### Candidates for a target electron affinity among films that contain gallium

This memo records a search among 13 films that contain gallium for an electron affinity of 4.73 eV within 0.04 eV, calculating one candidate at a time with LDA in the unnamed code.

For each candidate, band gap is already available from earlier calculations:

```
candidate	crystal structure	film	band gap (eV)
GaAlP2(11-20)	P3m1	7.6 Å	1.75
InGaZnO4(11-20)	R3m	8.2 Å	1.45
Ga2SbAs(110)	–	9 Å, As at the surface	0.56
Al2GaInN4(100)	I-4	4.5 Å	0.77
Ga2In3As2P3(010)	Imm2	4.0 Å	1.24
Ga2BiAs(11-20)	R3m	10.5 Å	0.26
Ga5AsP2N2(11-20)	R3m	3.6 Å	2.12
GaIn3Te4(100)	I-42m	4.1 Å	0.32
GaCuO2(10-10)	P6_3/mmc	12.7 Å	0.86
Ga2AsP(11-20)	R3m	5.8 Å	0.15
GaInSbAs(11-20)	R3m	4.3 Å	1.29
Ga2SbP(110)	–	9 Å, P at the surface	0.34
GaSb(11-20)	wurtzite	6.4 Å	0.40
```

The choice of candidate follows a trend seen in earlier results for films that contain gallium. There, a larger band gap mostly comes with a smaller electron affinity.

Al2GaInN4(100) is calculated first. Its electron affinity is 3.77 eV.

The last value is too low. Moving to a smaller band gap, the next candidate is Ga2AsP(11-20), with 0.15 eV. It gives 5.21 eV.

Joining the last two results by a straight line gives a band gap of roughly 0.36 eV for the target. The closest candidate left is Ga2SbP(110), with 0.34 eV. It gives 4.71 eV.

This crystal satisfies the requirement, so no further candidates are checked. Total: three runs.